## Finding the strain along [0001] under uniaxial stress that gives Ga2In2AsP3 (R3m) the wanted transverse strain

We want to find the strain along [0001] under uniaxial stress at which Ga2In2AsP3 (R3m) has a transverse strain of 0.3 %, give or take 0.1 %. To find it, we run r2SCAN in VASP 6.6.1. Runs exist for -3, -1.5, +1.5 and +3 %. Those are the only settings we can pick from.

Our first setting is -3 %, and it gives 0.7 %.

The current value is too high. It is known that a crystal that is stretched in one direction usually shrinks across it. Following that, the next setting is -1.5 %, with a result of 0.3 %.

So the result falls within the tolerance, and the search is finished after two runs.